At which biaxial strain in the (0001) plane does the density of Al8As5P3 (R3m) reach 3.28 g/cm³, within 0.01 g/cm³? We answer this with PBEsol calculations in VASP. Only the settings -1, 0, +1 and +2 % are admissible for the calculations.

At 0 %, the initial calculation yields 3.23 g/cm³. The value obtained so far is too low. It is known that stretching a crystal usually lowers its density, so the search moves to −1 % and obtains 3.28 g/cm³. This value falls inside the tolerance, which concludes the search.